**Finding the pressure that gives CuAg2Sn (P3m1) the wanted density**

This search looks for the pressure that gives CuAg2Sn (P3m1) a density of 9.597 g/cm³, within 0.030 g/cm³. All runs use PBEsol in VASP. Only a fixed set of settings is available for runs, namely 0, 2, 4, 6 and 8 GPa.

The first result, at 0 GPa, is 9.400 g/cm³.
So far the result is too low. The physics helps here: pressure raises the density. Following that, we go to 4 GPa, which gives 9.770 g/cm³.
A straight line through the last two runs reaches the target at about 2.1 GPa. The nearest available setting is 2 GPa, which gives 9.594 g/cm³.
The target of 9.597 g/cm³ is met within the tolerance, and the search ends here.

Here are all the runs described above, in the order we did them:

| pressure (GPa) | density (g/cm³) |
|---|---|
| 0 | 9.400 |
| 4 | 9.770 |
| 2 | 9.594 |